Which crystal has a shear modulus of 36 GPa, within 5 GPa? There are 16 crystals that contain aluminium to choose from. We calculate the shear modulus for one at a time, with PBEsol in VASP.

Each candidate's formation energy is known from earlier calculations and is shown in the table.

```
candidate     structure  formation energy (eV/atom)
Al2Cu             P-3m1                     -0.1007
HfAlAu     half-Heusler                     -0.5505
Al4AsPN2          P-42m                     -0.6805
Sc4AlInN6          Cmmm                     -1.5039
TiAlCoCu           P4mm                     -0.3734
Al8RuOs3           Immm                     -0.5803
Al2SbP           P4/mmm                     -0.0087
ZrAl2       cubic Laves                     -0.5466
Sc2AlGaO6         P-6m2                     -3.0866
Al3InP4           P-4m2                     -0.4714
AlRh2W           P4/mmm                     -0.6242
Al3Ru2           I4/mmm                     -0.6791
Ti3Al2Mo          P-3m1                     -0.3803
AlAg            WC type                     -0.0823
Al2GaBSb4          Pmm2                      0.1290
Al2GaAsN2          P3m1                     -0.6689
```

What do earlier results tell us? For crystals that contain aluminium, the shear modulus is mostly lower when the formation energy is higher. We pick candidates with this in mind.

1. The search begins with Sc2AlGaO6, which gives 95 GPa.
2. The value is above the target. The next candidate should have a higher formation energy. We take Sc4AlInN6, whose formation energy is -1.5039 eV/atom. The result is 149 GPa.
3. For Sc4AlInN6 the value moved the wrong way. The rule of thumb fails here. The formation energy alone does not decide the result. We continue. We are too high. A crystal with a higher formation energy should help. Al2GaBSb4 has 0.1290 eV/atom and gives 32 GPa.

The search ends here, since this crystal is the one we looked for.